Change in volume per atom of Zr2TiO6 (Immm) as a function of pressure

Goal of this search: a change in volume per atom of −0.957 % for Zr2TiO6 (Immm), with a tolerance of 0.100 %. The setting varied is pressure. Calculations use PET-OMat-S+D3(BJ) in UPET 0.3.1. The choice of settings is fixed. Calculations can be done at 2.5, 5, 7.5 and 10 GPa, and at no other values.

Run one is at 10 GPa. It yields −3.649 %. Because the first run sat at the end of the range and came out too low, only one side can be searched. 7.5 GPa is tried next. It yields −2.806 %.

Next comes a linear estimate. The last two runs point to about 2.0 GPa. At 2.5 GPa, the closest setting, the result is −0.990 %. That is close enough to −0.957 %. The search stops after three runs.

Below, the same runs are shown as a table, from first to last.

```
pressure (GPa)  change in volume (%)
10                            −3.649
7.5                           −2.806
2.5                           −0.990
```